This study searches for the pressure that brings the lattice parameter c of FePd (P4/mmm) to 3.696 Å, to within 0.003 Å, using PBEsol calculations in VASP. Only the settings 0, 2.5, 5, 7.5 and 10 GPa were available for the runs.

The first run, at 0 GPa, gives 3.710 Å. At this point the result is too high. It is known that pressure usually shortens the lattice parameters. This points the search toward 2.5 GPa, where the value is 3.696 Å. The value is close enough to the target, and the search ends after two runs.